Which of 10 crystals that contain titanium has a formation energy of −0.54 eV/atom, to within 0.10 eV/atom? To answer this, candidates are calculated one after another with r2SCAN, using VASP.

The table below gives the known mean atomic mass for every candidate.

| candidate | structure | mean atomic mass (u) |
|---|---|---|
| La2YTi3O9 | P4/mmm | 44 |
| TiWN | Cm | 82 |
| Ti2NbCN2 | Amm2 | 38 |
| TiSiO4 | P321 | 23 |
| La2TiFeO6 | Amm2 | 48 |
| Ti4Ni3IrSi4 | Pm | 56 |
| TiGe2 | I4/mmm | 64 |
| HfTi2MoO8 | C2/m | 42 |
| Hf3TiO8 | P-4m2 | 59 |
| TiMo7 | P2/m | 90 |

For crystals that contain titanium, a higher mean atomic mass has mostly been accompanied by a higher formation energy in earlier results. This relation is used to direct the search. The first candidate is La2YTi3O9, whose formation energy comes out as −3.45 eV/atom. Because the result is too low, a candidate with a higher mean atomic mass followed, namely TiMo7 with 90 u. The calculated value is −0.07 eV/atom. A linear estimate from the last two results suggests a mean atomic mass of roughly 84 u. The closest remaining candidate is TiWN, with 82 u, whose calculation yielded −0.95 eV/atom. The search has concluded without a match. On the basis of the results so far and the rule that guided the search, the wanted crystal should have a mean atomic mass between 82 u and 90 u, but none of the untried candidates falls in that interval. The closest result was that of TiWN, at −0.95 eV/atom.